Exercise: which of 10 point defects in crystals that contain calcium has a change in volume per atom of -0.89 %, within 0.08 %? The change in volume per atom is calculated with PBE in the unnamed plane-wave code, one candidate at a time. Start from distance to the site's neighbours, known for each candidate from earlier calculations.

```
candidate     crystal structure                                                               defect  mean distance to neighbours (Å)
Ba2CaMoO6                  I4/m                                           La-doped, cell of 30 atoms                             2.93
CaTl                  CsCl type                                                             6.25% Hf                             3.22
Ca3TiBi2C                 P-6m2                                           Ge-doped, cell of 28 atoms                             3.46
BaCa3Zn2N4                 Amm2                                            C-doped, cell of 30 atoms                             1.87
CaSiGe                      R3m                                           Zn-doped, cell of 36 atoms                             2.52
CsCaCl3                    Cmmm  Lu-doped, −1.5% biaxial strain in the (110) plane, cell of 30 atoms                             2.63
CaMgHf2P4                P4/mmm                                           Au-doped, cell of 64 atoms                             2.56
BaSrCa2N2Cl2                R3m                                           Se-doped, cell of 32 atoms                             3.01
SrCaTi2O6                 I-42m                                           Na-doped, cell of 40 atoms                             2.78
BaCaCd4Sb4                 P2/m                                                               25% Ga                             3.11
```

Use the trend found earlier for point defects in crystals that contain calcium: a larger distance to the site's neighbours mostly means a smaller change in volume per atom.

First, CaTl with 6.25% Hf. Its change in volume per atom comes out as -1.80 %.

The result is below the target, so we move to a smaller distance to the site's neighbours and take Lu-doped CsCaCl3, at 2.63 Å. Result: -0.51 %.

The last two results, on a straight line, meet the target at a distance to the site's neighbours of about 2.80 Å. Nearest among those left: Na-doped SrCaTi2O6, 2.78 Å, giving -0.46 %.

The value for Na-doped SrCaTi2O6 is further off than before, against the rule of thumb. Distance to the site's neighbours is not all that matters, and the search continues. Since the value is too high, Se-doped BaSrCa2N2Cl2 follows, its distance to the site's neighbours being larger at 3.01 Å. It yields 0.59 %.

The result for Se-doped BaSrCa2N2Cl2 moved away from the target, against the rule of thumb, so distance to the site's neighbours is not all that counts. The search goes on. To bring the value down, we choose a larger distance to the site's neighbours. BaCaCd4Sb4 with 25% Ga has 3.11 Å and gives -0.86 %.

This is the crystal sought, found after five runs.